Using VASP 6.6.1 with LDA, runs at several values of the strain along [110] under uniaxial stress are made until the uniaxial stress of NaGe5 (P-42_1m) is within 0.30 GPa of -1.47 GPa. Runs are available only at the following settings: -2, -1, +1 and +2 %.

At -2 %, the starting point, the result is -2.79 GPa. The value so far is too low. Since more stretching needs more tensile stress, the next setting to try is +1 %, and it gives 1.30 GPa. A linear estimate from the last two runs points to about -1.0 %. The run is made at -1 %, the nearest available setting, and yields -1.38 GPa. That is within the tolerance, so the search ends here.